Runs with PET-OMAD-S in UPET were carried out on HfNiGe2 (Pmn2_1) to find the biaxial strain in the (100) plane that gives a strain normal to the plane of -1.5 %, within 0.3 %. Runs are possible at -3, -1.5, +1.5 and +3 % and at no other settings.

A first run was made at +3 %, giving -2.8 %. The result so far is too low. Given that a crystal that is stretched in a plane usually gets thinner across it, the appropriate next setting is +1.5 %, and the value obtained with it is -1.4 %. The value is accepted, since it falls within the tolerance of the target. The search ends after two runs. Interpolation between the runs places the exact value of -1.5 % at about +1.61 %.